**Selecting from crystals of two elements by band gap**

This search goes through 14 crystals of two elements to find one with a band gap of 4.80 eV within 0.20 eV. The calculations use PBE+D3(BJ) in SIESTA, one crystal at a time. The crystal structures used here had been relaxed beforehand with PBE. The mean atomic mass of each candidate is already known and is listed in the following table.

| candidate | structure | mean atomic mass (u) |
|---|---|---|
| B2Te5 | I4/m | 94.23 |
| Ga2O3 | C2/m | 37.49 |
| Rb2S3 | Cmc2_1 | 53.42 |
| Ge3N4 | P6_3/m | 39.13 |
| Sn3N4 | P6_3/m | 58.88 |
| InAs | zinc blende | 94.87 |
| ZnS | R3m | 48.72 |
| Zn3As2 | Ia-3 | 69.20 |
| ZnS | P6_3mc | 48.72 |
| Ga2S3 | Cc | 47.13 |
| SiO2 | rutile | 20.03 |
| SiO2 | P3_221 | 20.03 |
| AlN | wurtzite | 20.49 |
| Si3N4 | P31c | 20.04 |

The choice of candidates is guided by earlier results for crystals of two elements, in which a higher mean atomic mass mostly came with a smaller band gap.

For Ga2O3, the first crystal calculated, the result is 1.89 eV. That is below the target, so we choose SiO2 (rutile), whose mean atomic mass of 20.03 u is lower. It gives 4.93 eV. This is the crystal that was looked for, so the search ends here.